Searching films with (11-20) faces for a given surface energy

Among 11 films with (11-20) faces, one is sought whose surface energy is 0.8 J/m², within 0.1 J/m². Each candidate is calculated in turn, using MACE-MPA-0+D3(BJ) in MACE. The table below lists the mean nearest-neighbour distance of each candidate. These values come from earlier calculations.

<table>
<tr><th>candidate</th><th>crystal structure</th><th>film</th><th>mean nearest-neighbour distance (Å)</th></tr>
<tr><td>Mg3Bi2(11-20)</td><td>P-3m1</td><td>9.3 Å</td><td>2.9252</td></tr>
<tr><td>ZnHgSeS(11-20)</td><td>P3m1</td><td>6.2 Å</td><td>2.3920</td></tr>
<tr><td>Al2Ga3As5(11-20)</td><td>R3m</td><td>8.1 Å</td><td>2.4422</td></tr>
<tr><td>ZnCdO2(11-20)</td><td>R3m</td><td>5.1 Å</td><td>1.9785</td></tr>
<tr><td>CaCdGeP2(11-20)</td><td>P6_3mc</td><td>5.9 Å</td><td>2.5224</td></tr>
<tr><td>Mg2ZnCdO4(11-20)</td><td>P3m1</td><td>6.7 Å</td><td>1.9623</td></tr>
<tr><td>InN(11-20)</td><td>wurtzite</td><td>7.2 Å</td><td>2.1282</td></tr>
<tr><td>Al4GaSb5(11-20)</td><td>R3m</td><td>4.3 Å</td><td>2.6417</td></tr>
<tr><td>ZnGeN2(11-20)</td><td>R3m</td><td>4.8 Å</td><td>1.8385</td></tr>
<tr><td>MgO(11-20)</td><td>wurtzite</td><td>8.3 Å</td><td>1.9445</td></tr>
<tr><td>MgTiO3(11-20)</td><td>R3c</td><td>7.6 Å</td><td>1.8850</td></tr>
</table>

Earlier work on films with (11-20) faces gives a rule. A larger mean nearest-neighbour distance mostly means a lower surface energy. The search follows this rule.

First, Mg3Bi2(11-20) is calculated. The result is 0.6 J/m².

The value is too low. So the search moves to a smaller mean nearest-neighbour distance. The next candidate is Al4GaSb5(11-20) (2.6417 Å), which gives 0.6 J/m².

This lies below the target. A crystal with a smaller mean nearest-neighbour distance is tried next: CaCdGeP2(11-20), at 2.5224 Å. The result is 0.8 J/m².

That matches the target. No further crystal needs to be checked.